Which of the crystals that contain silicon has the electronic permittivity we want

Among 11 crystals that contain silicon, which one has an electronic permittivity of 2.7, within 0.1? We calculate the electronic permittivity one candidate at a time with PBE in VASP. Earlier calculations provide the band gap for all of the candidates, collected in this table:

| candidate | structure | band gap (eV) |
|---|---|---|
| HfTiSi2O8 | I-4m2 | 2.51 |
| SiGe2SnO8 | P2 | 1.80 |
| HfSiN2O | P2_1 | 3.63 |
| SiCO4 | Cmmm | 1.62 |
| Si3SnO8 | C2/m | 3.05 |
| ZrSi5N8 | I-4 | 3.27 |
| Si2As2O | Cmc2_1 | 1.23 |
| SiCO4 | I-4 | 6.88 |
| Si3Ge2SnN8 | Pm | 2.35 |
| SiAs2O7 | P6_3/m | 2.92 |
| HfSi3O8 | P2 | 4.70 |

Among earlier results for crystals that contain silicon, those with a larger band gap mostly have a lower electronic permittivity, so that is what guides the choice here.

The first calculation is for HfSi3O8, and the result is 4.0. We're above the target, so we pick SiCO4 (I-4), whose band gap of 6.88 eV is larger. That gives 2.7. So the search stops here, since this crystal is the one we were after, found after two runs.